Using VASP 6.6.1 with PBE+D3(BJ), we calculate the change in volume per atom of 12 point defects in crystals that contain sulfur one at a time, until one reaches -0.51 % within 0.10 %.

Known values of the distance to the site's neighbours, taken from earlier calculations, are given for all candidates in the table.

```
candidate     crystal structure                                                                defect  mean distance to neighbours (Å)
PtSnSe3S                   P3m1                                            Sb-doped, cell of 24 atoms                           2.8662
Hf4TeSe6S                    Pm                                             P-doped, cell of 24 atoms                           2.5370
NbW3Te4Se2S2                 Pm                                                               12.5% I                           2.7447
TiSn2Se5S                    Cm                                            Bi-doped, cell of 27 atoms                           2.8276
Pt4TeSe5S2                   Cm                                                              16.7% As                           2.5351
TiMoSe3S                   P3m1                                             P-doped, cell of 24 atoms                           2.4159
Sb2S3                      R-3m  Cl-doped, −0.5% biaxial strain in the (0001) plane, cell of 35 atoms                           2.9974
Sb6Te4Se3S2                  P1                                             I-doped, cell of 30 atoms                           3.2067
GaIn3Se2S2                 P3m1                                            Cl-doped, cell of 32 atoms                           2.6194
TaMoTeS3                   P3m1                                             P-doped, cell of 24 atoms                           2.4728
MgAl2Se2S2                 R-3m  In-doped, −2.4% biaxial strain in the (0001) plane, cell of 28 atoms                           2.6348
NbSeS                     P-6m2                                            Ta-doped, cell of 24 atoms                           2.4738
```

Guiding the search is a trend seen earlier in point defects in crystals that contain sulfur, whose members with a larger distance to the site's neighbours mostly show a larger change in volume per atom. First up is Ta-doped NbSeS: 0.19 %. Above target, so we choose a smaller distance to the site's neighbours. P-doped TiMoSe3S (2.4159 Å) gives -1.30 %. The linear estimate from the last two results is a distance to the site's neighbours of about 2.4466 Å. P-doped TaMoTeS3, with 2.4728 Å, is nearest among those left and gives -0.45 %. With this result, the crystal that was looked for is found after three runs.